## Search over strain along [010] under uniaxial stress for a chosen density of PdPtSi2 (Pmn2_1)

At which strain along [010] under uniaxial stress does the density of PdPtSi2 (Pmn2_1) come to 9.825 g/cm³, within 0.010 g/cm³? This was answered with r2SCAN calculations in VASP. Runs were possible only at -3, -1.5, 0, +1.5 and +3 %.

The search started at 0 %, which gave 9.934 g/cm³.

The last value came out too high. As stretching a crystal usually lowers its density, the appropriate side was clear, and +3 % produced 9.832 g/cm³. The result fell inside the tolerance, so no further runs were made. The search took two runs.